# Finding the share of Ta replaced by Cr that gives Ta5NbC6 (Pmmm) a target lattice parameter a

We search for the share of Ta replaced by Cr that brings the lattice parameter a of Ta5NbC6 (Pmmm) to 2.92 Å within 0.01 Å, using PBEsol in VASP. Runs are available at 0, 40, 60, 80 and 100 % and at no other setting.

Our first run uses 60 % and returns 3.05 Å. The value lies above the target. With only one run, the direction is unclear, so a second run at 80 % follows and gives 3.00 Å. The change points the right way but falls short. We go on to 100 % and obtain 2.92 Å. That meets the target of 2.92 Å within the tolerance, and the search stops after three runs.